Calculations with LDA in Quantum ESPRESSO are used to find a suitable biaxial strain in the (0001) plane for Li2NbOsO6 (R3). The target is a volume per atom of 10.019 Å³. The tolerance is 0.030 Å³. Only the settings -2.4, -1.2, 0, +1.2 and +2.4 % are available for runs.

The starting setting is -2.4 %. The calculated value there is 9.717 Å³.

The value so far is too low. Since stretching a crystal usually gives it more volume, the next setting is taken from the side this points to. That setting is 0 %. It gives 10.001 Å³.

This meets the tolerance. The workflow ends the search.